Finding the biaxial strain in the (001) plane that gives TaNbCN (P4/mmm) a set density

We calculate the density of TaNbCN (P4/mmm) with r2SCAN in VASP at several values of the biaxial strain in the (001) plane until it equals 11.62 g/cm³ within 0.04 g/cm³. The calculations can be run at -2.4, -1.2, 0, +1.2 and +2.4 % and at no other setting.

A first run at 0 % yields 11.38 g/cm³. So far the value is too low, and stretching a crystal usually lowers its density. This points to -1.2 %, giving 11.60 g/cm³. This lies within the tolerance. Done after two runs.